**Finding the share of Ga replaced by Al that gives LaGaO3 (R-3c) a chosen lattice parameter c**

At which share of Ga replaced by Al does the lattice parameter c of LaGaO3 (R-3c) reach 13.4216 Å, within 0.0100 Å? We answer this with MACE-MPA-0 calculations in MACE. The calculations cover only the settings 0, 25, 50, 75 and 100 %.

We start the search at 100 %, which gives 13.1913 Å.

With the first run at the outermost setting and its value too low, all remaining settings lie on a single side. The calculation therefore continues with 75 %, which yields 13.2640 Å.

The last two runs, joined by a straight line, point to roughly 21 %. We choose 25 %, the nearest available setting, and find 13.3891 Å.

The last change points the right way without reaching the target, so we push on to 0 %. There we find 13.4426 Å.

No available setting meets the target of 13.4216 Å. It lies between the results for the neighbouring settings 0 % and 25 %, but both miss the tolerance. The search reports 0 % as the closest, with 13.4426 Å, and a linear interpolation places the target at about 10 %.